For Ge3Te2Se (C2/m), the pressure is sought at which the change in volume per atom amounts to −4.8 %, with a tolerance of 0.2 %. Calculations with r2SCAN in VASP serve to find it. The settings open to calculation are restricted to 1, 2, 3 and 4 GPa.

A first calculation is made at 2 GPa, giving −3.3 %.

This value is too high. Since a single run does not show in which direction to proceed, a second run is made at 3 GPa. It gives −4.8 %.

The tolerance is thereby met, and no further runs are needed.